# Searching crystals of space group I4/mmm for a chosen maximum zone-centre phonon frequency without LO shift

Here we have 11 crystals of space group I4/mmm. We want one whose maximum zone-centre phonon frequency without LO shift is 390.0 cm⁻¹, give or take 10.0 cm⁻¹. The runs use PBEsol in the unnamed plane-wave code, one candidate at a time.

The mean nearest-neighbour distance of every candidate is known from earlier calculations. Here they are.

```json
[
  {"candidate": "FeCo4Ni4", "mean nearest-neighbour distance (Å)": 2.443},
  {"candidate": "CaCu2P2", "mean nearest-neighbour distance (Å)": 2.466},
  {"candidate": "Sc3InN4", "mean nearest-neighbour distance (Å)": 2.226},
  {"candidate": "Mn2Al", "mean nearest-neighbour distance (Å)": 2.393},
  {"candidate": "ZrRu2Si2", "mean nearest-neighbour distance (Å)": 2.484},
  {"candidate": "V7Ru", "mean nearest-neighbour distance (Å)": 2.533},
  {"candidate": "NiRu2Si6", "mean nearest-neighbour distance (Å)": 2.380},
  {"candidate": "ThPt2Si2", "mean nearest-neighbour distance (Å)": 2.576},
  {"candidate": "Sc2Al2As3N", "mean nearest-neighbour distance (Å)": 2.317},
  {"candidate": "WAs2", "mean nearest-neighbour distance (Å)": 2.648},
  {"candidate": "SrCd4", "mean nearest-neighbour distance (Å)": 2.948}
]
```

Earlier results hold a useful hint for crystals of space group I4/mmm. Those with a larger mean nearest-neighbour distance tend to have a lower maximum zone-centre phonon frequency without LO shift. So the mean nearest-neighbour distance guides the search.

We start with V7Ru. The result is 307.5 cm⁻¹.

This lies below the target. So we move to a smaller mean nearest-neighbour distance. FeCo4Ni4 has 2.443 Å and gives 284.9 cm⁻¹.

The rule of thumb did not work for FeCo4Ni4. Its result lies further from the target. The mean nearest-neighbour distance is only part of the story. We go on. To raise the result, we look for a crystal with a smaller mean nearest-neighbour distance. Sc2Al2As3N, at 2.317 Å, gives 738.1 cm⁻¹.

The straight line through the last two results reaches the target at a mean nearest-neighbour distance of about 2.414 Å, and Mn2Al (2.393 Å) is closest among those left. It gives 392.7 cm⁻¹.

The result is close enough to 390.0 cm⁻¹, and the search stops here.